Which pressure brings the minimum direct gap of AgPN2 (I-42d) to 2.881 eV, give or take 0.010 eV? The calculations below, done with PBEsol in the unnamed plane-wave code, settle it. Keep in mind that calculations could only be done for 0, 4, 8, 12 and 16 GPa.

First try: 16 GPa, which gives 2.942 eV. With the first run at the end of the range already too high, the search could only move one way. Running 12 GPa gave 2.875 eV. With that, the target is met within tolerance and no further runs are needed. Between the runs, an interpolation puts exactly 2.881 eV at roughly 12.36 GPa.